For CaO (rock salt), the question is which share of O replaced by Se gives a transverse speed of sound of 4.21 km/s, with a tolerance of 0.09 km/s. The runs use LDA in Quantum ESPRESSO. Calculations are available only at 0, 25, 75 and 100 %.

A first run at 0 % yields 4.94 km/s. The search began at the end of the range of settings, where the result came out too high. This leaves settings on one side only. With 25 % the calculation gives 4.16 km/s. The target is reached within the tolerance, and the search finishes here. By interpolation between the runs, the setting for exactly 4.21 km/s is about 23.4 %.